This search looks among 11 crystals of three elements for one whose mean nearest-neighbour distance equals 2.3905 Å, within 0.0300 Å. Candidates are calculated one after the other with PBE in GPAW.

The mean atomic mass of each candidate is already known and is listed below.

| candidate | mean atomic mass (u) |
|---|---|
| Li2AgSn (F-43m) | 60 |
| V2SiGe3 (Amm2) | 58 |
| LiGaSe2 (Ibam) | 59 |
| Sn3TeS2 (P-3m1) | 91 |
| WSn3S8 (R-3m) | 66 |
| GaTl3Au2 (Fmm2) | 179 |
| In6GeS (P-6m2) | 99 |
| MoSi2C3 (P3m1) | 31 |
| Zr3HfN4 (Pm-3m) | 64 |
| SrMgI4 (R-3m) | 103 |
| TiTa2Si6 (C222) | 64 |

Earlier results for crystals of three elements show that those with a higher mean atomic mass mostly have a larger mean nearest-neighbour distance. The next candidate is chosen with this in mind.

1. The first crystal to be calculated is Sn3TeS2, and the result is 2.9742 Å.
2. The result is above the target. The search therefore moves to a crystal with a lower mean atomic mass, MoSi2C3 (31 u), which gives 1.9164 Å.
3. From the last two points, a straight line predicts a mean atomic mass of roughly 58 u. The nearest remaining crystal is V2SiGe3, with 58 u. It yields 2.6341 Å.

The search ends here without a match. Judging by the results so far and the rule that guided the search, the wanted crystal should have a mean atomic mass between 31 u and 58 u, yet none of the untried candidates falls in that range. The closest result came from V2SiGe3, at 2.6341 Å.